Using PBE in VASP, we determine the biaxial strain in the (11-20) plane at which HfMoN2 (P-3m1) attains a mean nearest-neighbour distance of 2.2375 Å, to within 0.0020 Å. We compute this quantity only at -1.6, -0.8, 0, +0.8 and +1.6 %.

Starting at +1.6 %, we obtain a value of 2.2461 Å. With the current value too high, we turn to +0.8 %, because stretching a crystal usually moves its atoms apart. This run yields 2.2383 Å. With this value inside the tolerance around the target of 2.2375 Å, the search concludes.